**Finding the share of Ge replaced by Si at which GeP (single layer) reaches a target ionisation energy**

Calculations with PBE in GPAW were used to determine the share of Ge replaced by Si at which GeP (single layer) attains an ionisation energy of 5.679 eV, within 0.008 eV. Within this study, runs can be made at 0, 16.7, 66.7, 83.3 and 100 % and at no other setting.

Our initial setting of 66.7 % gives 5.790 eV. Being too high, the result alone does not indicate the way to go, so we tried 16.7 % next and obtained 5.731 eV. Because the previous step did not go far enough, the next run was at 0 %. It gives 5.676 eV. The result agrees with the target of 5.679 eV within the tolerance, so the search stopped here.